For B6PN5 (R3), the question is which biaxial strain in the (0001) plane gives a band gap of 3.00 eV within 0.03 eV. It is answered with PBEsol calculations, run in Quantum ESPRESSO. Only the settings -3.6, -2.4, -1.2 and 0 % are available for runs.

The first run, at 0 %, gives 3.49 eV.

The search began at the edge of the available settings, where the result came out too high. This leaves one direction open, and the run with -1.2 % gives 3.35 eV.

The last two results, joined by a straight line, reach the target at about -4.2 %. A run at -3.6 %, the nearest setting, gives 2.98 eV.

This meets the target of 3.00 eV within the tolerance, and no further runs are needed.